# Identification of a crystal with a specified Debye temperature among crystals of four elements

It is asked which of 8 crystals of four elements has a Debye temperature of 515 K, within 9 K. The Debye temperature is calculated with rVV10 in the unnamed code for one candidate at a time.

Values of the mean atomic mass, known beforehand for every candidate, are collected in the following table.

| candidate | structure | mean atomic mass (u) |
|---|---|---|
| SrAlSiH | P3m1 | 35.92 |
| CaCdPF | P4/nmm | 50.62 |
| BiSbAs2O8 | Pm | 50.71 |
| BaAlSiH | P3m1 | 48.35 |
| Hg3Sb2S2Cl8 | C2/m | 79.53 |
| As4Te4SeS | P2/m | 92.11 |
| SrCdPF | P4/nmm | 62.50 |
| CaAlSiH | P3m1 | 24.04 |

Among crystals of four elements, earlier results indicate that the Debye temperature is mostly lower where the mean atomic mass is higher. The candidates are selected with this in mind.

The calculation is first performed for Hg3Sb2S2Cl8, yielding a Debye temperature of 160 K. To raise the result, a crystal with a lower mean atomic mass is required, and SrAlSiH, with 35.92 u, is selected. It gives 441 K. A straight line through the last two results places the target at a mean atomic mass of about 24.44 u. Of the candidates left, CaAlSiH comes nearest, with 24.04 u, and it gives 519 K. This crystal is therefore the one that was sought, and the search ends.